# Finding the pressure that gives Al5InN6 (P3m1) a chosen minimum direct gap

At what pressure does the minimum direct gap of Al5InN6 (P3m1) reach 1.766 eV, to within 0.009 eV? We answer this with calculations using PBEsol+D3(BJ) in SIESTA 5.4.2. The geometries come from an earlier relaxation with PBEsol. Calculations are possible at 0, 5, 10, 15 and 20 GPa, but not at any setting in between.

At 0 GPa, the first calculation gives 1.594 eV. At the extreme setting the value is too low. With no setting further out to try, the search has to continue on the opposite side, and 10 GPa is the next candidate. Its result is 1.694 eV. A straight line through the last two runs reaches the target at about 17.2 GPa. The nearest available setting is 15 GPa, which gives 1.734 eV. From a straight line through the two most recent points, the target lies near 19.0 GPa. At 20 GPa, the nearest available setting, the result is 1.768 eV. This result is close enough to the target, so no further runs are needed.